At which pressure does the density of Pt2Ge (P6_3/mmc) come to 16.449 g/cm³, within 0.030 g/cm³? I tried to answer this with PET-OMat-S calculations in UPET. I could only run the calculations at 0, 1.5, 3, 4.5 and 6 GPa, so the answer has to come from those settings.

The first calculation, at 0 GPa, comes out at 16.002 g/cm³. So far the value was too low. It is well established that pressure raises the density, so the next setting to try was 3 GPa, and it gave 16.302 g/cm³. The linear estimate from the last two runs is about 4.5 GPa. The nearest setting I can use is 4.5 GPa, which gives 16.445 g/cm³. That result lies within the tolerance, so three runs were all it took.

Laid out in one place, and in the order in which they were made, the runs look like this.

| pressure (GPa) | density (g/cm³) |
|---|---|
| 0 | 16.002 |
| 3 | 16.302 |
| 4.5 | 16.445 |